# Tuning the in-plane stress of GaCuTe2 (I-42d) by biaxial strain in the (001) plane

Task: find the biaxial strain in the (001) plane at which GaCuTe2 (I-42d) has an in-plane stress of -1.13 GPa ± 0.10 GPa, using PBE in the unnamed code. Calculations are limited to the settings -1.6, -0.8, +0.8 and +1.6 %.

The run at +1.6 % comes first and returns 1.03 GPa. So far the result is too high, and more stretching needs more tensile stress. The search therefore moves to -0.8 % and obtains -0.54 GPa. A linear estimate based on the last two runs gives about -1.70 %. The closest setting available is -1.6 %, with -1.12 GPa. The result is close enough to -1.13 GPa, and the search ends here.